### Finding the thickness of a film with (110) faces that gives CdCN2 (I-42d) a chosen mean nearest-neighbour distance

The aim is to find the thickness of a film with (110) faces at which CdCN2 (I-42d) has a mean nearest-neighbour distance of 1.448 Å, within 0.001 Å. The runs were made with PBEsol in Quantum ESPRESSO 7.5. Only the settings 3.4, 6.9, 10.3 and 13.8 Å are available for runs.

The first run, at 3.4 Å, gives 1.436 Å. The first run used a setting at one end of the available range, and its result was too low. Only settings on one side of it remain, so the next run uses 6.9 Å, which gives 1.448 Å. This is within the tolerance of the target, so the search ends after two runs.